A prescribed mean nearest-neighbour distance for C (diamond) and the biaxial strain in the (001) plane required to reach it

It is asked at which biaxial strain in the (001) plane the mean nearest-neighbour distance of C (diamond) reaches 1.539 Å, within 0.001 Å. The question is answered by calculations with PBE in VASP. The settings open to calculation are restricted to -1.5, -1, -0.5 and 0 %.

The search is begun at −0.5 %, where 1.543 Å is obtained. The value obtained so far is too high. Since stretching a crystal usually moves its atoms apart, the next run is made at −1.5 %, which gives 1.534 Å.

From a straight line through the two most recent results, the target is expected at about −0.94 %. At −1 %, the closest setting available, 1.538 Å is obtained. This is within the tolerance, and the search ends.